### Screening of films with (110) faces that contain gold for a given surface energy

Calculations with PBE in VASP 6.6.1 were used to find which of 12 films with (110) faces that contain gold has a surface energy of 0.80 J/m², within 0.02 J/m². We calculated one candidate at a time.

Previous calculations give the mean nearest-neighbour distance of all candidates. They are summarised in the table that follows.

| candidate | crystal structure | film | mean nearest-neighbour distance (Å) |
|---|---|---|---|
| VAu4(110) | I4/m | 9.2 Å | 2.792 |
| ZnAu(110) | CsCl type | 13.5 Å | 2.748 |
| InAu(110) | P4/mmm | 8.0 Å | 2.979 |
| Ni2AuSn(110) | Heusler | 4.4 Å | 2.621 |
| Mn2NiAu(110) | P4/mmm | 8.3 Å | 2.550 |
| YAu(110) | CsCl type | 12.7 Å | 3.033 |
| Ni2AuIr(110) | Pmmm | 4.3 Å | 2.547 |
| LuAu(110) | CsCl type | 10.0 Å | 2.966 |
| La2ZnAu(110) | P4/mmm | 8.0 Å | 3.180 |
| NiAu2Pd(110) | P4/mmm | 4.1 Å | 2.639 |
| Au(110) | bcc | 9.3 Å | 2.851 |
| CuAu(110) | P4/mmm | 6.1 Å | 2.706 |

Earlier results for films with (110) faces that contain gold show that those with a larger mean nearest-neighbour distance mostly have a lower surface energy. This trend guides the choice of candidates. The first calculation, for CuAu(110), gave 1.10 J/m². The value was too high. The next candidate, Au(110), has a larger mean nearest-neighbour distance of 2.851 Å, and it gave 0.79 J/m². It is therefore the crystal that was looked for. The search required two runs.